### Finding the biaxial strain in the (001) plane that gives FeS2 (Pnnm) a chosen strain normal to the plane

This search looks for the biaxial strain in the (001) plane that gives FeS2 (Pnnm) a strain normal to the plane of -0.5 %. The tolerance is 0.1 %. Each run uses PBE in CP2K 2026.2. Only -2, -1, +1 and +2 % can be used. Other settings are not available for runs.

The search starts at +2 %. The result is -0.9 %. The value so far is too low. It is known that a crystal that is stretched in a plane usually gets thinner across it. The next setting is therefore -1 %. It gives 0.5 %. A straight line through the last two runs reaches the target at about +1.1 %. The nearest available setting is +1 %. It gives -0.5 %. That is close enough to -0.5 %. No further runs are needed.